## Dependence of the density of LaSe (rock salt) on pressure

Problem: find the pressure at which the density of LaSe (rock salt) reaches 6.868 g/cm³ within 0.030 g/cm³. The density is calculated with PET-OMat-S in UPET. Runs can be performed at 0, 1.5, 3 and 6 GPa, and at no other setting.

Starting at 1.5 GPa, the result is 6.499 g/cm³. It is known that pressure raises the density. With the present value too low, the next run uses 3 GPa and gives 6.636 g/cm³. From the last two runs a linear estimate gives about 5.5 GPa, so the next run is at 6 GPa, the nearest setting to it. It returns 6.873 g/cm³. The result lies within the tolerance, so the search ends here.